The question was which of 8 crystals that contain aluminium had a band gap of 6.61 eV, within 0.20 eV. It was answered by HSEsol calculations in the unnamed plane-wave code, one candidate after another. The crystal structures had been relaxed with PBEsol before these calculations. Known values of mean atomic mass for the candidates are listed below.

| candidate | structure | mean atomic mass (u) |
|---|---|---|
| Sc3AlN4 | P-6m2 | 27.23 |
| Al2Ga3BN6 | P3m1 | 29.83 |
| K2AlInTe4 | I-42m | 91.30 |
| NaAlO2 | R-3m | 20.49 |
| AlGa3SbAs2P | Cm | 67.34 |
| AlGa3Bi4 | R3m | 134.01 |
| Al2O3 | R-3 | 20.39 |
| Al2GaIn2Sb5 | R3m | 96.21 |

In earlier results for crystals that contain aluminium, those with a higher mean atomic mass mostly had a smaller band gap, and this trend guided the search. The first calculation, for Al2O3, gave a band gap of 7.69 eV. The value exceeded the target, so the search moved to a higher mean atomic mass, taking Al2Ga3BN6 (29.83 u). It gave 4.03 eV. A linear estimate from the last two results placed the target near a mean atomic mass of 23.18 u. The closest remaining candidate was NaAlO2, at 20.49 u, which gave 6.68 eV. The search ended here, since this crystal was the one being looked for.